Among 11 crystals that contain zirconium, one with a Debye temperature of 816.6 K to within 20.0 K is sought. Candidates are calculated one after another, using PBEsol in VASP. Values of volume per atom for the candidates, as obtained in earlier calculations, are collected below.

| candidate | volume per atom (Å³) |
|---|---|
| Th2ZrO6 (P-3m1) | 13.2 |
| ZrPt3 (Cu3Au type) | 16.0 |
| Zr3TiC4 (Pm-3m) | 12.1 |
| Zr2AlB6 (R-3m) | 9.6 |
| ZrV2C3 (I4/mmm) | 10.2 |
| BaZrSeO2 (P4/mmm) | 19.4 |
| Zr2AlSb3 (P-4m2) | 22.1 |
| Zr3HfN4 (Cmmm) | 11.7 |
| ZrP (rock salt) | 17.9 |
| Zr2Mo3N5 (P-6m2) | 10.7 |
| ZrTiN2 (R-3m) | 10.6 |

Earlier results show that for crystals that contain zirconium the Debye temperature is mostly lower when the volume per atom is larger. The choice of candidates follows this trend.

The first calculation, for ZrTiN2, gives 766.5 K. The result is too low. The next candidate therefore has a smaller volume per atom: Zr2AlB6, at 9.6 Å³, which gives 934.2 K. The last two results, taken on a straight line, reach the target at a volume per atom of approximately 10.3 Å³. The candidate closest to this value is ZrV2C3 (10.2 Å³), for which the result is 823.6 K. The result agrees with the target of 816.6 K within the tolerance, and this crystal is therefore the one that was sought.